Among 8 crystals of space group P3m1, we search for one with an elastic constant C12 of 82 GPa within 2 GPa, calculating each candidate separately with optB88-vdW in SIESTA. The volume per atom of each candidate is known from earlier calculations and is listed in the table below.

```
candidate	volume per atom (Å³)
ZrSeS	24.4
ZnBeS2	17.4
HfSeS	24.0
Ga3InSe2S2	25.5
In2SbP	31.7
Cd3HgSeS3	27.2
YScAlN3	11.6
CdHgS2	26.8
```

Among crystals of space group P3m1, a larger volume per atom has mostly come with a lower elastic constant C12 in earlier results. The search used this to decide which candidate to try.

The first candidate is CdHgS2, and its elastic constant C12 comes out as 49 GPa.

Since the value is too low, the next candidate is ZnBeS2, with a smaller volume per atom of 17.4 Å³. Its result is 50 GPa.

This is too low, so a crystal with a smaller volume per atom is next: YScAlN3, whose volume per atom is 11.6 Å³. It gives 121 GPa.

To reach the target of 82 GPa, the search rule and the values obtained so far call for a volume per atom in the range 11.6 Å³ to 17.4 Å³. The untried candidates all lie outside this range, and for this reason no further runs were made. The best result remains that of ZnBeS2, 50 GPa.